Looking through crystals with the Heusler structure for a given maximum zone-centre phonon frequency without LO shift

Here we search among 9 crystals with the Heusler structure for one with a maximum zone-centre phonon frequency without LO shift of 253 cm⁻¹, within 6 cm⁻¹. Each candidate is calculated in turn with vdW-DF-C09 in SIESTA.

Each candidate comes with a known mean atomic mass, as listed below.

```
candidate  mean atomic mass (u)
Ta2RuRe                     162
MgCdAg2                      88
V2RuRe                       97
MgInAg2                      89
Cs2HgSe                     136
LaMgAg2                      95
Cs2HgS                      125
MgScAg2                      71
MgAlAg2                      67
```

For crystals with the Heusler structure, earlier results suggest that the maximum zone-centre phonon frequency without LO shift is mostly lower where the mean atomic mass is higher. We let this guide the search. The first candidate is Cs2HgSe, and its maximum zone-centre phonon frequency without LO shift comes out as 100 cm⁻¹. The result is below the target, so we pick a crystal with a lower mean atomic mass. MgAlAg2, at 67 u, gives 260 cm⁻¹. The straight line through the last two results meets the target at a mean atomic mass of about 70 u, so MgScAg2, with 71 u, comes next. It gives 256 cm⁻¹. This is the crystal we were looking for, and the search ends here.